We search 9 crystals of the CsCl type for a net spin moment per atom of 1.374 μB within 0.070 μB. The net spin moment per atom of each candidate is calculated separately with LDA in FLEUR. All crystal structures had previously been relaxed using PBE. Earlier calculations provide the density of states near the Fermi level for every candidate. The following table collects these values.

```
candidate	DOS within 0.2 eV of the Fermi level (states/eV per atom)
VFe	1.507
MnRh	0.838
FeRh	1.151
MnAu	0.715
MnFe	1.262
FeRu	1.405
FeNi	1.712
TiAg	1.504
MnRu	0.729
```

The choice of candidates is guided by earlier results for crystals of the CsCl type. In these, the net spin moment per atom is mostly smaller when the density of states near the Fermi level is higher.

For MnRh, the first candidate, the net spin moment per atom is 2.015 μB. Since the value is too high, MnFe is taken next for its higher density of states near the Fermi level of 1.262 states/eV per atom. The result is 1.494 μB. Drawing a straight line through the last two results gives a density of states near the Fermi level near 1.360 states/eV per atom. FeRu, with a density of states near the Fermi level of 1.405 states/eV per atom, is the nearest candidate left and yields 1.407 μB. This value is within the tolerance. The search ends with this crystal, after three runs.